The aim is to find which of 9 crystals that contain gallium has an elastic constant C12 of 68 GPa, within 2 GPa. The elastic constant C12 is calculated for one candidate at a time with WC in GPAW. From earlier calculations, the volume per atom of each candidate is known. The values are given in the following table.

| candidate | structure | volume per atom (Å³) |
|---|---|---|
| GaAlSb2 | P-4m2 | 28.81 |
| GaAs | wurtzite | 23.01 |
| GaB3P4 | P-43m | 13.67 |
| GaP | wurtzite | 20.59 |
| LaAlGa | P-6m2 | 23.98 |
| Ga5As4P | I-4 | 22.50 |
| GaN | rock salt | 9.58 |
| GaBP2 | P-4m2 | 15.74 |
| AlGaB2As4 | P-42m | 18.01 |

Among crystals that contain gallium, a larger volume per atom has mostly gone together with a lower elastic constant C12 in earlier results, and the choice was made accordingly.

The search begins with GaAs, which gives 47 GPa. Too low a value calls for a smaller volume per atom. The next candidate, GaP with 20.59 Å³, gives 58 GPa. A straight line through the last two results puts the target at a volume per atom of about 18.39 Å³. Of the candidates left, AlGaB2As4 comes nearest, with 18.01 Å³, and it gives 67 GPa. The result matches the target of 68 GPa, so this is the crystal sought. The search took three runs.